Search over 10 crystals that contain niobium for a formation energy of -0.81 eV/atom, within 0.08 eV/atom. Method: LDA. Program: SIESTA. One candidate per run.

Known mean atomic mass for each candidate:

| candidate | mean atomic mass (u) |
|---|---|
| ZrNbC (P2/m) | 65.4 |
| TiNbSi2 (P4/mmm) | 49.2 |
| HfNb2WN4 (P2/m) | 75.5 |
| Nb6AlAs (Pm-3) | 82.4 |
| Hf2Ti2NbN5 (Cm) | 61.6 |
| Li2TaNbO6 (P4/mmm) | 38.4 |
| NbIr (P4/mmm) | 142.6 |
| NbVTeS3 (P3m1) | 61.3 |
| NbW3Se8 (P-6m2) | 106.3 |
| Rb2NbSbO6 (Fm-3m) | 48.2 |

Earlier results for crystals that contain niobium show that a higher mean atomic mass mostly goes with a higher formation energy. This guides the choice.

The search starts with TiNbSi2. The result is -0.40 eV/atom.

That is too high. So the next candidate has a lower mean atomic mass: Li2TaNbO6, with 38.4 u. It gives -2.89 eV/atom.

A linear estimate from the last two results gives a mean atomic mass of about 47.4 u. The nearest candidate left is Rb2NbSbO6 (48.2 u). Result: -2.34 eV/atom.

No match found. Going by the results so far and the search rule, the wanted crystal should have a mean atomic mass from 48.2 u to 49.2 u. No untried candidate has a mean atomic mass in this range. The closest result was -0.40 eV/atom, for TiNbSi2.